Goal of this workflow: among 11 crystals that contain hafnium, find one whose Debye temperature is within 10.00 K of 545.09 K. The candidates are calculated one at a time in UPET at the PET-OMAD-S level.

The table below lists the mean nearest-neighbour distance of each candidate, taken from earlier calculations.

| candidate | structure | mean nearest-neighbour distance (Å) |
|---|---|---|
| Zr5HfAl2N2 | Amm2 | 2.371 |
| HfSnSe4 | I-4 | 2.521 |
| Zr2Hf2TiN5 | I4mm | 2.184 |
| HfTa3C4 | P4/mmm | 2.220 |
| Hf3NbN4 | Cmmm | 2.223 |
| Hf4Ti2CN5 | P-3m1 | 2.199 |
| ZrHfV2Re2 | Pmma | 2.729 |
| HfGaNi2 | Heusler | 2.600 |
| HfSnO4 | I4_1md | 2.068 |
| Zr5Hf3C2N6 | Pm | 2.259 |
| HfV3C4 | Pm-3m | 2.133 |

For crystals that contain hafnium, earlier calculations suggest that as mean nearest-neighbour distance rises, Debye temperature tends to fall. The choice of the next candidate follows this trend. The first candidate is HfTa3C4, and its Debye temperature comes out at 498.45 K. The result is below the target. Next is Zr2Hf2TiN5, whose mean nearest-neighbour distance is smaller at 2.184 Å, and it comes out at 567.88 K. We need to come down, so we try Hf4Ti2CN5, whose mean nearest-neighbour distance of 2.199 Å is larger. The calculation gives 531.77 K. This is where the search stops. Judging by the results and the guiding rule, a matching crystal would have a mean nearest-neighbour distance somewhere between 2.184 Å and 2.199 Å. Among the candidates not yet tried, none lies there. The closest result so far is 531.77 K, for Hf4Ti2CN5.